Which of 13 crystals that contain zirconium has a band gap of 3.7 eV, within 0.1 eV? Candidates are calculated one at a time, using LDA in VASP. Before these calculations, each structure was relaxed with PBE. Each candidate's mean atomic mass is listed below. No calculation is needed for it.

```
candidate,mean atomic mass (u)
Zr3TiSe8 (Amm2),79.44
ZrHfSiGeO8 (P2),41.54
ZrHfGe2O8 (Cmm2),45.25
Sr4Zr3TiO12 (Im-3m),43.20
ZrTiGe2 (R-3m),71.09
Sr2ZrTiO6 (P4/mmm),41.03
ZrHfGe2O8 (I-4),45.25
Zr3TiS8 (Amm2),48.17
ZrSn2 (Fddd),109.55
ZrGeO4 (I4_1/a),37.98
BaSrZr2O6 (Pmma),50.34
Zr3Ga2 (P4/mbm),82.62
ZrTiN2 (P-6m2),41.78
```

Earlier results cover crystals that contain zirconium. In these, the band gap is mostly smaller where the mean atomic mass is higher. The search uses this as a guide. The first candidate is ZrSn2. Its band gap comes out at 0.0 eV. This undershoots. The search turns to BaSrZr2O6, whose mean atomic mass is lower at 50.34 u. The result is 3.1 eV. A straight line through the last two results points to a mean atomic mass of roughly 38.88 u. Among those left, ZrGeO4 is nearest with 37.98 u. Its result is 3.6 eV. This crystal fits the requirement. No further candidates are needed.